The task is to find, among 12 crystals of three elements, a crystal whose Young's modulus is 100 GPa within 10 GPa. Each candidate is calculated in turn with PET-MAD-S 1.6, using UPET.

Previous calculations supply the volume per atom for all candidates. They are collected in the following table.

| candidate | structure | volume per atom (Å³) |
|---|---|---|
| NbMo3N4 | P2/m | 10.21 |
| BeSnAs2 | R3m | 22.52 |
| Ta3NbC4 | Pmmm | 11.14 |
| Al5Sb3As2 | I-4m2 | 26.76 |
| HfNbSi4 | Amm2 | 15.43 |
| InAlN2 | P4/mmm | 10.63 |
| Hf3C2N | C2/m | 12.22 |
| NbPtRh2 | P4/mmm | 14.79 |
| TaV2B6 | R-3m | 8.23 |
| HfMo2N3 | C2/m | 10.68 |
| ZrHf3N4 | I4/mmm | 11.76 |
| HfTi5N6 | P-6m2 | 9.83 |

For crystals of three elements, earlier results link volume per atom and Young's modulus: where the volume per atom is larger, the Young's modulus is mostly lower. This trend guides the choice.

First comes NbPtRh2, whose Young's modulus is 331 GPa.

The value exceeds the target. A crystal with a larger volume per atom is next, Al5Sb3As2 with 26.76 Å³, and it gives 83 GPa.

The result is too low. With a smaller volume per atom of 22.52 Å³, BeSnAs2 is next and gives 99 GPa.

The match is within the tolerance, so the search over crystals is complete.